At which biaxial strain in its plane does the density of states near the Fermi level of Nb2VMo3S12 (single layer) come to 0.526 states/eV per atom, within 0.007 states/eV per atom? We run PBE calculations in CP2K 2026.2 to find out. We restrict the search to -3, -1.5, 0, +1.5 and +3 %, since the setup allows runs at these settings only.

At 0 %, the first calculation yields 0.486 states/eV per atom. Too low so far. To learn which way to go, we add a run at -1.5 %, which gives 0.523 states/eV per atom. This is within the tolerance, so the search ends.